**Matching a wanted density of states near the Fermi level within crystals with the rock-salt structure**

Which of 8 crystals with the rock-salt structure has a density of states near the Fermi level of 0.417 states/eV per atom, within 0.010 states/eV per atom? To find out, I calculated the density of states near the Fermi level with PBE+D3(BJ) in VASP for one candidate after another.

The table below lists the mean nearest-neighbour distance of each candidate, taken from earlier calculations.

| candidate | mean nearest-neighbour distance (Å) |
|---|---|
| InAs | 2.836 |
| CdO | 2.371 |
| GaAs | 2.659 |
| AlAs | 2.617 |
| BiSe | 3.038 |
| LuTe | 2.981 |
| InS | 2.807 |
| SbTe | 3.118 |

Among crystals with the rock-salt structure, the earlier calculations mostly pair a larger mean nearest-neighbour distance with a higher density of states near the Fermi level. I applied this rule only to crystals with the rock-salt structure when choosing the next candidate.

First I calculated SbTe and got 0.657 states/eV per atom. To bring the value down, I turned to a crystal with a smaller mean nearest-neighbour distance. That was InAs, at 2.836 Å, which gave 0.572 states/eV per atom. Too high. I picked GaAs next, with a smaller mean nearest-neighbour distance of 2.659 Å, and obtained 0.550 states/eV per atom. The value lies above the target, so I went on to AlAs, whose mean nearest-neighbour distance is smaller (2.617 Å). It gave 0.390 states/eV per atom. The search ended with no crystal found. From the rule I followed and the values collected so far, I expected the mean nearest-neighbour distance of the wanted crystal to fall between 2.617 Å and 2.659 Å. No candidate left untried has a mean nearest-neighbour distance in that interval. Of the crystals I did compute, AlAs came closest, with 0.390 states/eV per atom.